We sought, among 15 crystals that contain barium, a crystal with a maximum zone-centre phonon frequency without LO shift of 1017.5 cm⁻¹, within 30.0 cm⁻¹. The maximum zone-centre phonon frequency without LO shift was calculated for one candidate at a time with PET-OMat-S in UPET. For reference, the values of volume per atom obtained in earlier calculations are summarised below for all candidates.

<table>
<tr><th>candidate</th><th>structure</th><th>volume per atom (Å³)</th></tr>
<tr><td>BaRu2Sb2S</td><td>P4/mmm</td><td>23.4</td></tr>
<tr><td>BaInCuH6</td><td>F-43m</td><td>13.2</td></tr>
<tr><td>BaHfSb2</td><td>I4/mmm</td><td>32.3</td></tr>
<tr><td>Ba3SeS2</td><td>P-3m1</td><td>34.9</td></tr>
<tr><td>BaCaH4</td><td>Pmn2_1</td><td>15.4</td></tr>
<tr><td>Ba2SnO4</td><td>I4/mmm</td><td>17.1</td></tr>
<tr><td>BaMnF6</td><td>Fm-3m</td><td>21.9</td></tr>
<tr><td>BaCaLi2Sb2</td><td>P-3m1</td><td>28.2</td></tr>
<tr><td>Ba2NaLiAs2</td><td>P-62m</td><td>29.6</td></tr>
<tr><td>BaNa2NCl</td><td>P4/mmm</td><td>24.9</td></tr>
<tr><td>BaV2C2</td><td>P4mm</td><td>18.4</td></tr>
<tr><td>BaSrAl7Ge</td><td>P4mm</td><td>22.9</td></tr>
<tr><td>BaInNi2Ge</td><td>I4mm</td><td>22.0</td></tr>
<tr><td>BaGaGeH</td><td>P3m1</td><td>21.8</td></tr>
<tr><td>Ba3Sr3Zn2N6</td><td>P-6</td><td>21.4</td></tr>
</table>

Earlier results for crystals that contain barium show that those with a larger volume per atom mostly have a lower maximum zone-centre phonon frequency without LO shift, and this trend was used to guide the choice of candidates.

We began with BaHfSb2, obtaining a maximum zone-centre phonon frequency without LO shift of 157.1 cm⁻¹. The result is under the target, so we moved to BaCaH4, a crystal with a smaller volume per atom (15.4 Å³). Its value is 1006.5 cm⁻¹. Its value matches the target of 1017.5 cm⁻¹ within the tolerance, so this is the crystal being looked for.